Our goal is to find, among 12 crystals that contain oxygen, a crystal with a minimum direct gap of 2.82 eV, to within 0.07 eV. The minimum direct gap is calculated with HLE16 in VASP, one candidate at a time. The geometry of each crystal comes from an earlier relaxation with r2SCAN.

The table below gives the mean atomic mass of each candidate, which we know in advance.

\begin{tabular}{lr}
\hline
candidate & mean atomic mass (u) \\
\hline
Sr2ZnWO6 (I4/m) & 52.05 \\
LaAgO2 (R-3m) & 69.69 \\
YIn3O6 (R3) & 52.94 \\
BiVO4 (I4\_1/a) & 53.99 \\
Sc2TiSnO7 (Cm) & 33.50 \\
LaTaO4 (Cmc2\_1) & 63.98 \\
BeO (zinc blende) & 12.51 \\
Ta2O5 (C2/c) & 63.13 \\
Ca3V2O8 (C2/m) & 26.93 \\
Ba2ZnWO6 (Fm-3m) & 61.99 \\
Ca2ZnWO6 (I4/m) & 42.54 \\
PbTiO3 (P4mm) & 60.61 \\
\hline
\end{tabular}

For crystals that contain oxygen, earlier results suggest that a higher mean atomic mass mostly goes with a smaller minimum direct gap. That tells us which candidate to try.

We begin with LaTaO4. The calculation gives 1.97 eV.

This is below the target. The next crystal is BiVO4, whose mean atomic mass of 53.99 u is lower. It gives 2.25 eV.

A straight line through the two latest results crosses the target at a mean atomic mass of about 33.65 u. So we pick Sc2TiSnO7, with 33.50 u, and get 4.04 eV.

Linearly, the last two results point to a mean atomic mass near 47.47 u. The closest candidate still open is Sr2ZnWO6 at 52.05 u, which gives 3.17 eV.

The result exceeds the target, so a higher mean atomic mass is needed. YIn3O6 has 52.94 u and gives 3.15 eV.

After five runs, the picture is this. Based on our results and the rule behind the search, the wanted crystal should have a mean atomic mass between 52.94 u and 53.99 u. When we check the untried candidates, not one of them has a mean atomic mass in that interval. So we close the search without finding it. For reference, the closest value we saw was YIn3O6's, 3.15 eV.